### Which of the crystals that contain zirconium has the density we want

Which of 10 crystals that contain zirconium has a density of 5.1 g/cm³, within 0.2 g/cm³? To find out, we run PBE calculations in CP2K, one candidate per run.

Here is the mean atomic mass of each candidate, which is already known:

```
candidate     structure  mean atomic mass (u)
ZrHfNbNiSi4          Pm                    67
ZrHf2TiN4         I-4m2                    69
LaZrC4             C2/m                    46
ZrHf2WC4           C2/m                    85
Zr3NiSi4             Pm                    56
ZrV2SnH2           Pmm2                    52
NaLaZr2O6         Fm-3m                    44
Zr3Hf2TiC2N4       Amm2                    63
Li2ZrO3            C2/c                    26
ZrCo5IrGe6         Cmm2                    78
```

Because earlier results for crystals that contain zirconium show a higher mean atomic mass mostly paired with a higher density, the mean atomic mass guides which candidate to try.

The first candidate is ZrHf2TiN4, and it gives 10.1 g/cm³.

The value is too high. A crystal with a lower mean atomic mass is taken next, Li2ZrO3 (26 u), and gives 4.1 g/cm³.

This undershoots. The search turns to LaZrC4, whose mean atomic mass is higher at 46 u. The result is 5.6 g/cm³.

Drawing a straight line through these two points, the target falls near a mean atomic mass of 39 u. Closest among the remaining crystals is NaLaZr2O6 (44 u), which gives 5.2 g/cm³.

That matches 5.1 g/cm³, so the search ends here after four runs.